Determination of the biaxial strain in the (001) plane at which K4SnS4 (P-43m) attains a specified in-plane stress

At which biaxial strain in the (001) plane does the in-plane stress of K4SnS4 (P-43m) come to 0.44 GPa, to within 0.05 GPa? This is answered here by PBE calculations using VASP 6.6.1. No settings other than -1.5, -0.75, +0.75 and +1.5 % are available for runs.

The search is begun at +0.75 %, where 0.23 GPa is found.

So far the value is too low. It is known that more stretching needs more tensile stress, and the search is therefore moved to +1.5 %, where 0.44 GPa results. The target of 0.44 GPa is thus reached within the tolerance, and the search ends here.